Elastic constant C12 across crystals of space group R-3m that contain nitrogen: finding a crystal with a set value

Problem: which of 8 crystals of space group R-3m that contain nitrogen has an elastic constant C12 of 58 GPa, within 4 GPa? The elastic constant C12 is calculated for one candidate at a time with LDA in SIESTA 5.4.2.

Here are the candidates together with their mean nearest-neighbour distance, taken from earlier calculations.

```
candidate  mean nearest-neighbour distance (Å)
NaN3                                    1.5053
ZrPbN2                                  2.3401
YAlN2                                   2.1885
Sc2CN                                   2.2412
In2CN                                   2.3455
BaZrN2                                  2.3877
CaCN2                                   1.5387
CdGeN2                                  1.8668
```

Here we rely on earlier results for crystals of space group R-3m that contain nitrogen, in which a larger mean nearest-neighbour distance mostly goes together with a higher elastic constant C12.

We begin with In2CN and obtain 108 GPa. To bring the value down, CdGeN2 is calculated (mean nearest-neighbour distance 1.8668 Å, smaller): 59 GPa. Since this crystal meets the target, the search is complete after two runs.